The task here is to find the biaxial strain in its plane that brings the ionisation energy of Bi3SbTe6 (single layer) to 5.45 eV, with a tolerance of 0.01 eV. The answer comes from calculations with HSE06@PBE using GPAW. These calculations start from structures that had been relaxed with PBEsol, not with the method used for the values themselves. Calculations are available only at the following settings: 0, +0.5, +1 and +2 %.

Our starting point is 0 %, which gives 5.42 eV. Since the first run already sat at one end of the range of settings and its value was too low, the remaining candidates all lie on one side of it. Of these, +0.5 % comes next, and it gives 5.45 eV. The search therefore ends after two runs, since the result is within the tolerance.